Using G0W0@PBEsol in VASP, we look for the pressure at which Li2O (antifluorite) reaches a band gap of 7.447 eV, allowing a deviation of 0.008 eV. The atomic positions and cell shapes had already been relaxed with r2SCAN before the present calculations. The calculations can only be run at the following settings: 0, 1.5, 3, 4.5 and 6 GPa.

The first run, at 0 GPa, gives 7.368 eV. Since the first run, made at the end of the range, gave a value that was too low, every setting that could raise it lies on the same side. We take 1.5 GPa next and find 7.413 eV. A linear estimate based on the last two runs places the target at roughly 2.6 GPa. At 3 GPa, the closest setting we can use, the result is 7.452 eV. Since this lies within the tolerance, no further runs are needed. In total the search took three runs.